# Matching a wanted elastic constant C11 within crystals of four elements

I looked for a crystal among 11 crystals of four elements whose elastic constant C11 is 108.95 GPa to within 3.00 GPa, computing one at a time with GFN1-xTB in tblite 0.8.0. The mean nearest-neighbour distance of every candidate is already known from previous calculations:

```
candidate    structure  mean nearest-neighbour distance (Å)
TaSi3Ge3C         P3m1                                2.238
AlIn2AsP2        I-4m2                                2.489
TaWMo2S8         P-6m2                                2.443
In6As3P2N         P31m                                2.447
Al3Ga4InAs8        R3m                                2.443
Al3GaIn3P7         R3m                                2.457
Ga2InSbN4        P-42m                                2.040
AlGaIn2P4        P-4m2                                2.447
AlB4As4N           R3m                                1.939
TaW2MoS8          P3m1                                2.432
ZrSi3Ge3C         P3m1                                2.272
```

The choice uses a trend from earlier results for crystals of four elements: where the mean nearest-neighbour distance is larger, the elastic constant C11 is mostly lower. The first candidate is Ga2InSbN4, with an elastic constant C11 of 123.09 GPa. Since the value is too high, the next candidate is TaSi3Ge3C, whose mean nearest-neighbour distance is larger (2.238 Å). Result: 143.41 GPa. That went against the rule of thumb: TaSi3Ge3C is further from the target, so more than the mean nearest-neighbour distance matters. Since the value is too high, the next candidate is TaW2MoS8, whose mean nearest-neighbour distance is larger (2.432 Å). Result: 176.23 GPa. The result of TaW2MoS8 moved away from the target, so the mean nearest-neighbour distance is only part of the picture. Since the value is too high, the next candidate is AlIn2AsP2, whose mean nearest-neighbour distance is larger (2.489 Å). Result: 103.99 GPa. A straight line through the last two results puts the target at a mean nearest-neighbour distance of about 2.485 Å. Closest among those left is Al3GaIn3P7 (2.457 Å), which gives 109.73 GPa. That is the one, so no further candidates need to be checked.